# How to tune the minimum direct gap of BN (P-6m2) through the biaxial strain in the (0001) plane

We look for the biaxial strain in the (0001) plane at which BN (P-6m2) has a minimum direct gap of 5.600 eV. A result within 0.020 eV of this counts as a match. All runs use HSE06 in PySCF. The atomic positions and cell shapes come from an earlier relaxation with r2SCAN+rVV10. The settings available to us are limited to 0, +1, +2 and +3 %, so the search has to stay within these values.

We begin at 0 %. This first run gives 5.826 eV.

A value that is too high at an extreme setting narrows the search a good deal: only the settings on one side are left. Following this, we move on to +2 %. The calculation gives 5.651 eV.

If we draw a straight line through the last two results, it meets the target at roughly +2.6 %. We take the closest available setting, +3 %, and get 5.564 eV.

Between +2 % and +3 % there is no further setting to try, and the target of 5.600 eV falls between their results. Since neither lies within the tolerance, no setting matches. Of the two, +3 % comes closest, giving 5.564 eV. Joining the two results by a straight line, we would reach the target at about +2.6 %.